Which of these 9 crystals of space group I4/mmm that contain oxygen has a mean nearest-neighbour distance of 2.1682 Å, within 0.0300 Å? I answered this with MACE-MPA-0+D3(BJ) calculations in MACE, one candidate after another.

The mean atomic mass is already known for every candidate and is listed below.

| candidate | mean atomic mass (u) |
|---|---|
| La2Hf3Ag2O10 | 69.94 |
| Sr3Hf2O7 | 60.99 |
| Mg4ZnO5 | 24.26 |
| Sr4As2O | 73.76 |
| SrLi2Ta2O7 | 47.95 |
| Ca4Ti2SiGeO12 | 27.44 |
| Ba4Hf2TiSnO12 | 63.24 |
| Ba4Sb2O | 115.55 |
| Li2MgTa2O7 | 42.67 |

The choice is guided by earlier results for crystals of space group I4/mmm that contain oxygen, where a higher mean atomic mass has mostly come with a larger mean nearest-neighbour distance.

For Ba4Sb2O, the first candidate, I get 3.0006 Å. Too high, so I move to a lower mean atomic mass and pick SrLi2Ta2O7 (47.95 u). The result is 2.0450 Å. Going by a straight line through the last two results, the target lies near a mean atomic mass of 56.67 u. The closest remaining candidate is Sr3Hf2O7, at 60.99 u, which gives 2.1879 Å. I stopped here, since this crystal fits the target of 2.1682 Å.